### Finding the strain along [010] under uniaxial stress that gave TiMo (Cmmm) a set mean nearest-neighbour distance

Goal: a mean nearest-neighbour distance of 2.6718 Å (within 0.0010 Å) for TiMo (Cmmm), to be reached by adjusting the strain along [010] under uniaxial stress. All runs used PBE in Quantum ESPRESSO. Only the settings -2.4, -1.6, -0.8 and 0 % were available for runs.

First run at -1.6 %: 2.6889 Å. Too high. With only one point the direction was not known, so a second run followed at -0.8 %, giving 2.6802 Å.

Fitting a straight line to the last two runs gave about -0.03 %. The closest setting on hand, 0 %, was run next and gave 2.6720 Å. This result was close enough to the target of 2.6718 Å, within the tolerance, and the search was finished.

The table below records every run, in the order in which it was carried out.

| strain (%) | mean nearest-neighbour distance (Å) |
|---|---|
| -1.6 | 2.6889 |
| -0.8 | 2.6802 |
| 0 | 2.6720 |